## Picking a candidate from crystals that contain sulfur with a given maximum atomic spin moment

Out of 11 crystals that contain sulfur, the goal is one with a maximum atomic spin moment of 6.96 μB, within 0.20 μB. Candidates are calculated one after another with PBE+U in VASP.

The volume per atom of every candidate is available from previous calculations, listed below.

| candidate | volume per atom (Å³) |
|---|---|
| MnCdS2 (Cm) | 24.62 |
| EuZnS2 (Pnma) | 22.85 |
| GdS (rock salt) | 22.04 |
| NaMn2InS4 (I-42m) | 25.14 |
| KMnSO4 (Pnma) | 17.09 |
| RbCoS2O8 (C2/m) | 15.87 |
| Mn2FeSO7 (Cm) | 12.65 |
| CrS2O6 (P2_1/c) | 14.65 |
| RbVS2O7 (P1) | 15.77 |
| CdNi2S2O10 (Fddd) | 11.27 |
| GdTl9S6 (I4/m) | 29.85 |

What helps in picking candidates is that, for crystals that contain sulfur, earlier results mostly pair a larger volume per atom with a larger maximum atomic spin moment. First up is EuZnS2, with a maximum atomic spin moment of 6.73 μB. Too low. A larger volume per atom should help, so MnCdS2 is next, with a volume per atom of 24.62 Å³, and it gives 4.55 μB. That goes against the rule of thumb: MnCdS2 is further from the target, so the volume per atom alone doesn't decide it. To bring the value up, the next candidate needs a larger volume per atom. That is GdTl9S6, with 29.85 Å³, which gives 6.86 μB. So this crystal is the one, found after three runs.